The task is set for TaMn2 (P6_3/mmc). At which biaxial strain in the (0001) plane does its in-plane stress come to 7.16 GPa, within 0.70 GPa? Calculations with PBEsol in VASP 6.6.1 are used to answer this. Calculations can be carried out at -1.6, -0.8, +0.8 and +1.6 %, and at no other settings.

A first run at -0.8 % gives -3.60 GPa. +0.8 % is chosen next. The reason is that the current value is too low and more stretching needs more tensile stress. The run at +0.8 % gives 3.55 GPa. The target is placed at about +1.61 % by a straight line through the last two runs. The run at +1.6 %, the nearest setting, gives 6.99 GPa. The tolerance is met, so no further runs are needed.